This record addresses the following question: at which pressure does the volume per atom of VN (P4/nmm) reach 8.50 Å³, within 0.01 Å³? The answer is determined by calculations with vdW-DF-cx in SIESTA. Calculations are available only at the following settings: 0, 2, 4 and 8 GPa.

Starting at 0 GPa, the value obtained is 8.61 Å³. As pressure lowers the volume per atom, and the value obtained so far was too high, the search continued with 4 GPa. The result was 8.50 Å³. This is within the tolerance, and the search ends here.